### Dependence of the mean nearest-neighbour distance of Zn5HgSe2S4 (Cm) on share of Zn replaced by Mg

To locate the share of Zn replaced by Mg that brings the mean nearest-neighbour distance of Zn5HgSe2S4 (Cm) to 2.45 Å (tolerance 0.01 Å), we carried out a series of r2SCAN calculations with the unnamed plane-wave code. Calculations are available only at the following settings: 0, 20, 60, 80 and 100 %.

The first run, at 100 %, gives 2.48 Å. The first run used the extreme setting and returned a value that was too high. This left settings on a single side of it, of which 60 % was tried next. The result was 2.43 Å. A linear estimate from the last two results places the target near 76 %. At the closest available setting, 80 %, we obtain 2.45 Å. This agrees with the target of 2.45 Å within the tolerance, and the search ends after three runs.